# Finding a target density among crystals of space group I4mm that contain sulfur

Among 9 crystals of space group I4mm that contain sulfur, one with a density of 6.084 g/cm³, within 0.100 g/cm³, is sought. Calculations use PET-MAD-S 1.6 in UPET 0.3.1, for one candidate at a time.

We already know the mean atomic mass of every candidate. The values are listed here.

```
candidate   mean atomic mass (u)
Ba2SrSc2S6                    59
BePb4Se4S                    119
ZnSnPb3S5                     97
BaSr2Sc2S6                    54
MgSnPb3S5                     92
Sn4PbTe3S2                   113
GeSn4Te3S2                    99
Cd5TeSe2S2                    91
Mg5TeSe2S2                    47
```

In earlier results for crystals of space group I4mm that contain sulfur, the mean atomic mass and the density mostly rise together. A higher mean atomic mass thus points to a higher density. This guides the choice.

GeSn4Te3S2 is calculated first. It gives 5.712 g/cm³. This lies below the target. We therefore try Sn4PbTe3S2, whose mean atomic mass is higher, at 113 u. Its result is 6.119 g/cm³. This meets the target of 6.084 g/cm³, so the search ends here.